# Finding the strain along [001] under uniaxial stress at which NbP (I4_1md) reaches a given volume per atom

Calculations with PBEsol in VASP are used to find the strain along [001] under uniaxial stress that brings the volume per atom of NbP (I4_1md) to 15.678 Å³, within 0.020 Å³. Calculations are available only at the following settings: -2, -1, 0, +1 and +2 %.

The search begins at 0 %, with a result of 15.535 Å³.

The result is too low, and because stretching a crystal usually gives it more volume, the next setting is +1 %. It yields 15.605 Å³.

A straight line through the two latest runs gives about +2.0 %. Rounded to the nearest setting, +2 %, the run yields 15.682 Å³.

With this value inside the tolerance, the search is complete after three runs.